Goal: a maximum zone-centre phonon frequency without LO shift of 349.1 cm⁻¹ for MgHgS2 (R3m), within 1.0 cm⁻¹, by tuning the biaxial strain in the (0001) plane. Calculations: PET-MAD-S 1.6 in UPET 0.3.1. For this, I am restricted to runs at -3, -1.5, 0, +1.5 and +3 %.

At 0 % the result is 332.6 cm⁻¹. The value is below the target. To find out which way to move, I ran +3 %, which gives 325.7 cm⁻¹. Wrong direction. Next is -3 %, on the other side, which gives 348.6 cm⁻¹. This is within tolerance, so the search ends after three runs.